We want to know the biaxial strain in the (001) plane for which the density of states near the Fermi level of TiMoSi4 (Amm2) comes to 0.653 states/eV per atom within 0.006 states/eV per atom. Calculations with PBE, carried out in VASP 6.6.1, will tell us. The calculations in this exercise can only be run at the following settings: 0, +1, +2 and +3 %.

At 0 %, where we start, the calculation gives 0.582 states/eV per atom. Run one took an extreme setting and fell short. Settings on one side are all that is left. Trying +1 % gives 0.649 states/eV per atom. That is close enough to the target of 0.653 states/eV per atom, and the search stops after two runs.